Our goal is a mean nearest-neighbour distance of 2.4366 Å for Ga3Sb2P (Imm2), within 0.0020 Å, and the setting we can change is the biaxial strain in the (010) plane. We find it by running WC calculations in SIESTA. It helps to know from the start that runs are possible only at -3.6, -2.4, -1.2 and 0 % and at no setting in between.

As a starting point we choose 0 %, and the calculation gives 2.4753 Å.

At this point the result is too high. Here a basic fact helps us: stretching a crystal usually moves its atoms apart. Following it, we choose −1.2 % for the next run and obtain 2.4613 Å.

If we draw a straight line through the last two results, it meets the target at roughly −3.3 %. We take the closest available setting, −3.6 %, and get 2.4364 Å.

This is close enough to the target of 2.4366 Å, so the search ends after three runs.